## Tuning the density of GaSb (zinc blende) by biaxial strain in the (111) plane

Target: a density of 5.69 g/cm³ for GaSb (zinc blende), with a tolerance of 0.02 g/cm³. The setting to vary is the biaxial strain in the (111) plane, and the calculations use PBE in GPAW. Only the settings -4.5, -3, -1.5 and 0 % are available, so the search is limited to these values.

The search opens with a run at 0 %, which gives 5.31 g/cm³. Our value is too low, and stretching a crystal usually lowers its density. The search therefore moves to -1.5 %, where we get 5.43 g/cm³.

A straight line through the last two runs reaches the target at about -4.8 %. The nearest available setting is -4.5 %, which gives 5.70 g/cm³. That is within the tolerance, and the search ends after three runs.

All runs so far are collected in the following table, in chronological order.

```
strain (%)  density (g/cm³)
0                      5.31
-1.5                   5.43
-4.5                   5.70
```